**Search among crystals that contain lutetium for a target mean nearest-neighbour distance**

The aim is to find, among 9 crystals that contain lutetium, one with a mean nearest-neighbour distance of 3.0466 Å, within 0.0500 Å. Candidates are calculated one at a time with WC in SIESTA 5.4.2. For every candidate, the mean atomic mass is known in advance:

| candidate | structure | mean atomic mass (u) |
|---|---|---|
| LuAg | CsCl type | 141 |
| LuGaO3 | C2/m | 59 |
| LuZrHf2 | Pmm2 | 156 |
| Li2Lu | cubic Laves | 63 |
| Lu2In3Sn3 | Pmm2 | 131 |
| Lu2Zn3In3 | Pmm2 | 111 |
| LuSc2N3 | Immm | 51 |
| Lu2ScAlO6 | C2/m | 52 |
| LaLuO3 | I4/mcm | 72 |

In earlier results for crystals that contain lutetium, crystals with a higher mean atomic mass mostly show a larger mean nearest-neighbour distance, and the candidates are chosen accordingly.

The search begins with Lu2Zn3In3, which gives 2.8552 Å. LuAg follows, as its mean atomic mass of 141 u is higher and the last result was too low. The result is 3.0278 Å. That value lies within the tolerance, and the search among crystals ends here after two runs.